### Finding the pressure that gives CdO (CsCl type) a target density

Question: at which pressure does the density of CdO (CsCl type) come to 9.37 g/cm³, within 0.03 g/cm³? I answer it with HSE06 calculations in VASP. The available settings are 0, 3, 6 and 12 GPa, and nothing in between.

First run, at 0 GPa: 8.78 g/cm³. So far the result is too low. I know that pressure raises the density. That points to 3 GPa, and there I got 8.95 g/cm³.

Drawing a straight line through the last two results, I expect the target at about 10.4 GPa. At 12 GPa, the nearest setting, the result is 9.39 g/cm³. This is close enough to 9.37 g/cm³. The search ends after three runs.

For reference, I list the runs above in chronological order.

```
pressure (GPa),density (g/cm³)
0,8.78
3,8.95
12,9.39
```